Objective: find the biaxial strain in the (0001) plane at which the density of BaTiO3 (R3m) reaches 5.589 g/cm³, within 0.020 g/cm³. Method: PBE calculations in Quantum ESPRESSO. Runs are available only at the following settings: -1.6, -0.8, 0, +0.8 and +1.6 %.

Run 1 at 0 %: 5.748 g/cm³.

Status: too high. Because stretching a crystal usually lowers its density, the search moves to +0.8 %, which yields 5.668 g/cm³.

A straight line through the last two runs reaches the target at about +1.59 %. The nearest available setting is +1.6 %, which gives 5.588 g/cm³.

This satisfies the tolerance, so no further runs are needed. Total: three runs.